This entry records a search among 11 crystals that contain germanium for one with a density of 3.35 g/cm³, to within 0.20 g/cm³. Candidates are calculated one after another using PBEsol in SIESTA 5.4.2.

The following table gives the known mean atomic mass of each candidate.

| candidate | structure | mean atomic mass (u) |
|---|---|---|
| Si14GePb | P-42m | 42.06 |
| GeSn2N4 | P2_1/m | 52.30 |
| SrLi2GeS4 | I-42m | 37.80 |
| Si5GeSn2 | Cm | 56.31 |
| Ca6SiGeO2 | Fm-3m | 37.32 |
| Si5GePb2 | Cm | 78.43 |
| GeO2 | C2/m | 34.88 |
| CoNiSiGe | Pmc2_1 | 54.59 |
| BaGe | Cmcm | 104.98 |
| Si2Ge | I-4m2 | 42.93 |
| Ta4Si3Ge | Pmmm | 110.09 |

In earlier work on crystals that contain germanium, crystals with a higher mean atomic mass have mostly shown a higher density. The next candidate is chosen with this in mind.

The first calculation, for BaGe, yielded 5.45 g/cm³. The value lies above the target. The next calculation was for Si5GeSn2, which has a lower mean atomic mass (56.31 u), and the result was 3.92 g/cm³. The straight line through the two latest results met the target at a mean atomic mass of about 38.18 u, and SrLi2GeS4, at 37.80 u, was the nearest candidate left. It gave 3.06 g/cm³. A linear estimate from the last two results placed the target at a mean atomic mass of about 44.04 u. The nearest candidate left was Si2Ge (42.93 u), which gave 3.35 g/cm³. With a result of 3.35 g/cm³, Si2Ge lies within the tolerance. In total, four runs were needed.